## Matching a target volume per atom of GaSe (NiAs type) through adjustment of the biaxial strain in the (11-20) plane

This section seeks the biaxial strain in the (11-20) plane for which GaSe (NiAs type) attains a volume per atom of 21.00 Å³, allowing a deviation of 0.04 Å³. The volume per atom is calculated with PET-OMAD-S using UPET. Runs were possible at 0, +1, +2 and +3 % only, and the discussion below is confined to these settings.

A first run is made at +1 %, yielding 20.75 Å³. At +2 %, the calculation gives 20.99 Å³. This setting was selected because the preceding value was too low and because stretching a crystal usually gives it more volume. This lies within the tolerance, and the search therefore ends after two runs.